Here is how I looked for the shear strain between [001] and [100] that brings the mean nearest-neighbour distance of ScNbO4 (Cmmm) to 2.0056 Å, within 0.0004 Å. All runs used PBE in VASP. The setup allows runs at 0, +2.25, +4.5 and +6.75 %, but not at any other setting.

I started at 0 %, which gave 2.0082 Å. After the first result came back too high at an end of the range, the search could only go one way. +2.25 % was next in line and returned 2.0054 Å. With that, the target of 2.0056 Å is met within the tolerance, and the search is done. Interpolating between the runs, exactly 2.0056 Å would be reached at about +2.09 %.